The question is which pressure gives CuSbF4 (Cmmm) a lattice parameter b of 7.0441 Å, allowing 0.0300 Å. It is settled by PET-MAD-S 1.6 calculations in UPET 0.3.1. Of all possible settings, only 0, 2, 4, 6 and 8 GPa are covered by calculations.

The first run, at 6 GPa, gives 6.5796 Å. Given that pressure usually shortens the lattice parameters, and that the present result is too low, the search continues with 2 GPa. The value there is 6.8651 Å. A straight line through the last two runs reaches the target at about −0.5 GPa. The nearest available setting is 0 GPa, which gives 7.0491 Å. That result meets the target of 7.0441 Å within the tolerance, so no further runs are needed.